At what biaxial strain in the (0001) plane does In6WO12 (R-3) have a mean nearest-neighbour distance of 2.025 Å, within 0.001 Å? PBEsol runs in Quantum ESPRESSO are used to find out. At -1.5, -0.75, 0, +0.75 and +1.5 % a run is possible, and at no other setting.

The first run, at +0.75 %, gives 2.027 Å. The value so far is too high. Since stretching a crystal usually moves its atoms apart, the next setting is -0.75 %. It gives 2.012 Å. With the target bracketed by -0.75 % and +0.75 %, 0 % is tried next. Result: 2.020 Å. Between 0 % and +0.75 %, two neighbouring settings, the result passes 2.025 Å. Neither is close enough. +0.75 % is nearest, with 2.027 Å. By a straight line, the target would be reached at about +0.54 %.